Among 13 crystals of three elements, we search for one with a minimum direct gap of 4.00 eV, within 0.20 eV. Candidates are calculated one at a time with PBE in Quantum ESPRESSO 7.5.

From earlier calculations, the candidates have the following formation energies.

| candidate | structure | formation energy (eV/atom) |
|---|---|---|
| Rb2NiTe2 | Immm | −0.636 |
| AlIn3P4 | R3m | −0.317 |
| Cd2SeS | Cm | −0.625 |
| Ge2SnN4 | Imma | 0.211 |
| YGa2N3 | P-3m1 | −0.460 |
| K3BrCl2 | Immm | −1.948 |
| NaSbF4 | R-3m | −2.398 |
| Cr2MoSi6 | C222 | −0.361 |
| Sr2HfO4 | I4/mmm | −3.170 |
| AlGaF6 | R-3 | −3.047 |
| Mg2SiO4 | P-3m1 | −2.496 |
| Mg2SnO4 | spinel | −2.196 |
| AlGa4P5 | R3m | −0.470 |

In crystals of three elements, earlier results link a higher formation energy mostly to a smaller minimum direct gap. This trend guides which candidate comes next.

1. First, NaSbF4 is calculated: 3.70 eV.
2. Since the value falls short of the target, Mg2SiO4 follows, with a lower formation energy (−2.496 eV/atom) and a result of 2.96 eV.
3. The result for Mg2SiO4 moved away from the target, against the rule of thumb, so the formation energy does not decide alone. The search continues. Since the value falls short of the target, Sr2HfO4 follows, with a lower formation energy (−3.170 eV/atom) and a result of 3.96 eV.

This is within tolerance of the target, 4.00 eV, so this crystal is the one sought. The search took three runs.